Candidates are taken from 8 films with (100) faces that contain arsenic and calculated one by one with SIESTA at the PBEsol level, until one has an electron affinity within 0.030 eV of 3.892 eV.

Table: band gap per candidate, from earlier calculations.

| candidate | crystal structure | film | band gap (eV) |
|---|---|---|---|
| Al3SbAs2(100) | Imm2 | 4.1 Å | 1.766 |
| InBAsP(100) | Pmn2_1 | 5.5 Å | 0.368 |
| Al2GaAsP2(100) | Imm2 | 11.7 Å | 1.038 |
| AlIn4As5(100) | I-4m2 | 8.5 Å | 1.067 |
| AlGa4As5(100) | Imm2 | 6.0 Å | 0.219 |
| In2BAsP2(100) | I-4m2 | 3.8 Å | 0.307 |
| CuAsS(100) | Pnma | 11.3 Å | 0.244 |
| AlGa2AsP2(100) | I-4m2 | 7.8 Å | 1.047 |

In earlier results for films with (100) faces that contain arsenic, band gap and electron affinity mostly move in opposite directions: a larger band gap means a smaller electron affinity. This informs which candidate is tried. The first candidate is CuAsS(100). Its electron affinity is 4.108 eV. Above target. A candidate with a larger band gap is taken: InBAsP(100), band gap = 0.368 eV, giving 4.707 eV. The result for InBAsP(100) moved away from the target, contrary to the rule of thumb. Band gap is therefore not the only factor. Since the value is above the target, Al3SbAs2(100) is chosen for its larger band gap (1.766 eV). Result: 3.606 eV. Too low. Next candidate with a smaller band gap: AlIn4As5(100) (1.067 eV), result 3.879 eV. This crystal is the one that was looked for.